Selection of a crystal by mean nearest-neighbour distance from crystals of space group P-6m2

We sought, among 11 crystals of space group P-6m2, a crystal with a mean nearest-neighbour distance of 2.6407 Å to within 0.0300 Å. Candidates were calculated one after another with LDA using VASP.

The known values of the mean atomic mass for the candidates are given in the following table.

```
candidate   mean atomic mass (u)
Nb5MoN6                       54
AlGaIn2Se6                    80
TiNbC2                        41
La2ScAlO6                     45
Na2Hg2SeC                     90
Cd2IBr3                       99
NaZnCO3F                      24
Sc2GaInS6                     47
VMoN2                         44
ScTi6Mo                       54
TaCrWC                       107
```

Among crystals of space group P-6m2, a higher mean atomic mass has mostly been found together with a larger mean nearest-neighbour distance in earlier results, and the selection of candidates was guided accordingly. For NaZnCO3F, the first candidate, the calculation yields 1.6108 Å. With the value below the target, the search moved to Cd2IBr3, a crystal with a higher mean atomic mass (99 u), which gives 2.6785 Å. A straight line through the two most recent results meets the target at a mean atomic mass near 96 u. The nearest remaining candidate, Na2Hg2SeC with 90 u, gives 2.6449 Å. This agrees with the target of 2.6407 Å within the tolerance, so this crystal is the one sought, identified after three runs.